We determine, with PET-MAD-S 1.6 calculations in UPET 0.3.1, the biaxial strain in the (010) plane that brings the volume per atom of AuSn4 (Ccce) to 25.756 Å³ within 0.030 Å³. The available settings are limited to -0.75, 0, +0.75 and +1.5 %.

At 0 %, the first run yields 25.583 Å³. The value so far is too low. Since stretching a crystal usually gives it more volume, the next setting is +0.75 %, which gives 25.746 Å³. This run is within the tolerance, and the search concludes after two runs.